Among 11 crystals that contain germanium, one is sought whose effective hole mass equals 0.9 mₑ to within 0.1 mₑ. Calculations with r2SCAN in VASP 6.6.1 are made for a single candidate at a time. The minimum direct gap of each candidate is known from earlier calculations and is listed below.

| candidate | structure | minimum direct gap (eV) |
|---|---|---|
| CsGeI2Br | Pmmm | 2.02 |
| ZrTiGe2O6 | P4mm | 2.82 |
| Zn2SiGeAs4 | Pc | 1.10 |
| ZrGeO4 | Cmmm | 1.93 |
| HfSiGe2O8 | Pmmm | 2.23 |
| Ca2GeO4 | I4/mmm | 4.44 |
| Mg3CdSi2Ge2N8 | P1 | 3.30 |
| GeO2 | Pccn | 3.94 |
| Si3Ge2 | R3m | 1.22 |
| GeSe2 | P3_121 | 1.56 |
| ZrGe5N8 | R-3m | 1.25 |

Among crystals that contain germanium, a larger minimum direct gap has mostly gone with a larger effective hole mass in earlier results. This trend is used to choose which candidate to try. A first calculation, for ZrGeO4, returns 1.7 mₑ. Since the result is above the target, Zn2SiGeAs4 is chosen next for its smaller minimum direct gap of 1.10 eV. Its result is 0.2 mₑ. A straight line through the two most recent results gives an estimated minimum direct gap of 1.49 eV for the target. GeSe2, whose minimum direct gap of 1.56 eV is the nearest available, gives 0.8 mₑ. This is the crystal that was sought, and the search ends here.